### Search among crystals that contain aluminium for a target band gap

The question was which of 13 crystals that contain aluminium has a band gap of 4.1 eV, within 0.2 eV. We calculated the band gap for one candidate at a time with PBE in CP2K 2026.2. The crystal structures had been relaxed with PBEsol before these calculations.

The candidates and their already known mean atomic masses were as follows.

```
candidate     structure  mean atomic mass (u)
CaAlTlN2             Cm                 59.89
Y3AlCdS7           P6_3                 52.54
GaAlN2             R-3m                 31.18
YScAlN3            Imm2                 33.81
Al4CoRh2Ru         P4mm                 59.22
LaScAl2O6         I-42m                 33.38
AlGa3As2P2           Cm                 55.99
NbAlPb2O6          Amm2                 63.03
La2Al3Ga3Pd4     P6/mmm                 82.80
AlPO4            P3_121                 20.33
ZnAlRe2          P4/mmm                116.20
Al7BN8             P3m1                 19.48
AlCuAg2            P3m1                 76.57
```

Earlier results had shown that, for crystals that contain aluminium, the mean atomic mass and band gap mostly move in opposite directions, a higher mean atomic mass going with a smaller band gap. This informed the choice. The first candidate was LaScAl2O6, and its band gap came out as 3.1 eV. Too low. The next candidate, Al7BN8, had a lower mean atomic mass of 19.48 u and came out at 4.1 eV. The result was within the tolerance, and the search ended with this crystal.